Density of GaInSbAs (P3m1) as a function of share of As replaced by P

Which share of As replaced by P brings the density of GaInSbAs (P3m1) to 5.52 g/cm³, within 0.02 g/cm³? PET-OMat-S+D3(BJ) calculations in UPET 0.3.1 are made at several settings to find out. The available settings are limited to 0, 25, 50, 75 and 100 %.

The search starts at 25 %, which gives 5.43 g/cm³. This is too low, and one run does not show which way to go. A second run at 75 % gives 5.26 g/cm³.

The value moved away from the target. A run at 0 %, in the opposite direction, gives 5.51 g/cm³. The value is close enough to the target, so no further run is needed. The search took three runs.